In this example, runs with SevenNet-0 in SevenNet are made at different settings of share of La replaced by Y until the mean nearest-neighbour distance of LaAlO3 (cubic perovskite) lies within 0.003 Å of 2.024 Å. Runs can be carried out at 0, 25, 50, 75 and 100 %, and at no other setting.

Starting at 25 %, the calculation gives 2.050 Å. The target is lower than this. A second run, at 0 %, is needed to see in which direction to proceed, and it gives 2.063 Å. The last two results, joined by a straight line, meet the target at about 75 %. At 75 %, the available setting closest to this, the result is 2.023 Å. Since this value is within the tolerance, no further run is needed. In total, the search took three runs.

In order of execution, the runs described above are as follows.

```
share replaced (%)	mean nearest-neighbour distance (Å)
25	2.050
0	2.063
75	2.023
```